## Screening crystals that contain silicon for a chosen minimum direct gap

The question here is which of 10 crystals that contain silicon has a minimum direct gap of 1.63 eV, within 0.10 eV. We calculate the minimum direct gap one candidate at a time with LDA in CP2K. Before any of this, the structures had already been relaxed with PBE.

The mean atomic mass is known for each crystal on the list:

```
candidate,mean atomic mass (u)
Si3SnO8 (C2/m),27.58
Si6GeC7 (I-4m2),23.23
Si4Ge (C2/m),36.99
RbScSiO4 (P6_3),31.79
Si3Ge3N8 (Pm),29.59
SnSiO4 (Cmmm),35.13
RbAlSiO4 (P6_3),29.22
SiO2 (Cc),20.03
SiGe (P3m1),50.36
Y2Si2O7 (C2/m),31.45
```

We can use a trend from earlier results: among crystals that contain silicon, when the mean atomic mass goes up, the minimum direct gap mostly goes down. So when the minimum direct gap should be smaller, we pick a candidate whose mean atomic mass is higher. Our first choice is RbScSiO4, and we get 4.05 eV. Too high. Si4Ge, whose mean atomic mass is 36.99 u, is higher in mean atomic mass and gives 0.90 eV. Linearly, the last two results point to a mean atomic mass near 35.78 u. The closest candidate still open is SnSiO4 at 35.13 u, which gives 1.56 eV. This result is close enough to 1.63 eV, which makes it the crystal we were after.